Which of 14 crystals of space group P-6m2 has a Debye temperature of 509.41 K, to within 20.00 K? The Debye temperature is calculated for one candidate after another with PET-OMAD-S in UPET.

The table gives the known mean atomic mass of every candidate.

| candidate | mean atomic mass (u) |
|---|---|
| TiNbIr6 | 161.8 |
| TiMo3N4 | 49.0 |
| MgBe7 | 10.9 |
| BaAgAs | 106.7 |
| VWN2 | 65.7 |
| InCuPd2 | 97.8 |
| VW3N4 | 82.3 |
| TiWN2 | 64.9 |
| ZrTaNb2N4 | 64.3 |
| Mg2Cd3Ag3 | 88.7 |
| LaSb2As3 | 101.2 |
| Cd3Sn3B2C2 | 73.9 |
| NiIrRu2 | 113.3 |
| Zr4AlCd | 84.0 |

For crystals of space group P-6m2, earlier results indicate that Debye temperature mostly falls where mean atomic mass is higher. The search uses this to pick candidates.

For the first candidate, Zr4AlCd, the Debye temperature comes out at 291.14 K.

Since the result is too low, TiMo3N4 is chosen next for its lower mean atomic mass of 49.0 u, and it gives 763.28 K.

Next, VWN2 is chosen, since its mean atomic mass of 65.7 u lies nearest to the 67.8 u given by a straight line through the last two results. It gives 638.24 K.

From the last two results, a straight line points to a mean atomic mass of about 82.9 u. Closest to that is VW3N4, with 82.3 u, which gives 512.61 K.

The search is complete after four runs, since this crystal meets the target.